Using the unnamed code with PBEsol, we search for the pressure that brings the density of states near the Fermi level of Ni6Si2Ge (P-6) to 0.310 states/eV per atom within 0.004 states/eV per atom. No setting other than 0, 5, 10, 15 and 20 GPa can be sampled.

The search begins at 20 GPa, with a result of 0.401 states/eV per atom. The first run used a setting at one end of the available range and gave a value above the target, so only settings on one side remain. The next run, at 15 GPa, gives 0.399 states/eV per atom. The step was too small, though correctly directed. The next run, at 5 GPa, gives 0.338 states/eV per atom. A linear estimate from the last two points places the target near 0.4 GPa. We run the closest setting, 0 GPa, and obtain 0.312 states/eV per atom. This lies within the tolerance, and the search ends after four runs.

For reference, each run is listed below in order of execution.

```
pressure (GPa)  DOS within 0.2 eV of the Fermi level (states/eV per atom)
20                                                                  0.401
15                                                                  0.399
5                                                                   0.338
0                                                                   0.312
```